For InAlN2 (P-6m2) we set out to find the pressure at which its band gap reaches 1.816 eV, within 0.010 eV, by calculation with HSE06@PBE in GPAW. Before these calculations, the crystal structures had been relaxed with r2SCAN. Our runs are restricted to 0, 4, 8 and 16 GPa, which means any answer must come from among these points.

The first run, at 0 GPa, gave 1.791 eV. After the first run, made at an extreme of the range, came out too low, the direction of the search was fixed, and the following run at 4 GPa produced 1.844 eV. The search ended without a setting that meets the tolerance. The target of 1.816 eV lies between the results for the neighbouring settings 0 GPa and 4 GPa, but neither comes close enough, and the nearer of the two is 0 GPa with 1.791 eV. A straight line between the two results reaches the target at about 1.9 GPa.